We want the pressure at which Te (P3_121) has a volume per atom of 30.123 Å³, give or take 0.200 Å³. To find it we run PBE+D3(BJ) calculations with GPAW. Keep in mind, though, that runs are possible at 0, 2, 4 and 8 GPa and nowhere in between.

The first run is at 0 GPa, and it comes out at 31.719 Å³. What we have so far is too high. Physics helps here: pressure lowers the volume per atom. Following that, the next setting is 4 GPa, and it gives 29.082 Å³.

The linear estimate from the last two runs is about 2.4 GPa. We take 2 GPa, as close as we can get, which gives 30.203 Å³. This lands close enough to 30.123 Å³, so we are done after three runs.